A wanted density for Cu3Pt2 (R-3m) by adjusting the biaxial strain in the (11-20) plane

The aim is the biaxial strain in the (11-20) plane at which Cu3Pt2 (R-3m) has a density of 14.50 g/cm³, to within 0.02 g/cm³. Calculations use MEAM in LAMMPS 22 Jul 2025. Runs are restricted to -1, 0, +1 and +2 %, and the search is confined to these settings.

At 0 %, the first calculation gives 14.36 g/cm³.

It is known that stretching a crystal usually lowers its density. Because the current value is too low, the next run used −1 % and obtained 14.49 g/cm³. That result is within the tolerance, and the search stops after two runs.